## Searching crystals that contain tantalum for a given shear modulus

Task: among 14 crystals that contain tantalum, find one with a shear modulus of 99 GPa, within 5 GPa. The shear modulus is calculated one candidate at a time with PET-OMat-S in UPET.

Known from earlier calculations, the formation energy values of the candidates are as follows.

```
candidate    structure  formation energy (eV/atom)
Hf2TaNb2CN4         Cm                       -1.23
Hf2TaW2C5         C2/m                       -0.49
Ta2VC3           P-3m1                       -0.56
TaNb5C6           Amm2                       -0.15
TaNb3As2N2        Pmm2                       -0.58
Ta2V2Si7Ge        Imm2                       -0.33
HfTa2WSi4           Pm                       -0.42
Ta5VC3N3          Imm2                       -0.70
Ta2NbP3          P-62c                       -0.35
Ta2NbMoP4           Pm                       -0.75
TaCu5             C2/m                        0.11
ScTaMn4          P-6m2                       -0.22
TiTa2Si2        P4/mbm                       -0.67
Ta2AgSb3         P-4m2                        0.07
```

The choice rests on earlier results for crystals that contain tantalum. There, the shear modulus is mostly lower where the formation energy is higher.

Starting with ScTaMn4 gives 45 GPa.

Below target, so Ta2VC3 is chosen for its lower formation energy of -0.56 eV/atom. It yields 188 GPa.

Joining the last two results by a straight line points to a formation energy of roughly -0.35 eV/atom. Ta2NbP3 lies nearest with -0.35 eV/atom and yields 38 GPa.

A straight line through the last two results puts the target at a formation energy of about -0.44 eV/atom. Closest among those left is HfTa2WSi4 (-0.42 eV/atom), which gives 97 GPa.

Done in four runs: this crystal is the one that was looked for.